The question here is the biaxial strain in the (010) plane at which BaTiO3 (Amm2) attains a minimum direct gap of 3.708 eV, within 0.006 eV, and it is answered by calculations with HSE06 in PySCF. Structural relaxation preceded these calculations and was done with PBEsol. Runs could be performed at -1.5, -0.75, 0, +0.75 and +1.5 % and at no other settings.

At 0 %, the first run yields 3.789 eV. Since the value is too high and a single run gives no direction, a second one follows at +1.5 %, yielding 3.830 eV. The last step went the wrong way, so the next run is at −0.75 %, on the other side. It gives 3.772 eV. Further along, at −1.5 %, the value becomes 3.712 eV, the previous step having been too short. So −1.5 % is the answer, with a value of 3.712 eV, found after four runs.